# Reaching a set minimum direct gap in K2PtSeS (Pmmm) by varying the biaxial strain in the (001) plane

I looked for the biaxial strain in the (001) plane at which the minimum direct gap of K2PtSeS (Pmmm) hits 2.62 eV (tolerance 0.01 eV), using GLLB-SC in GPAW 26.7.0. The crystal structures used here were relaxed with LDA first. Runs are only available at -2.4, -1.6, -0.8 and 0 %.

Starting at −1.6 %: 2.57 eV. That is too low, and one run doesn't tell which way to go, so I tried 0 %: 2.68 eV.

The last two runs, joined by a straight line, put the target near −0.87 %. The closest available, −0.8 %, gives 2.62 eV. That meets the target of 2.62 eV within the tolerance, so no further runs are needed.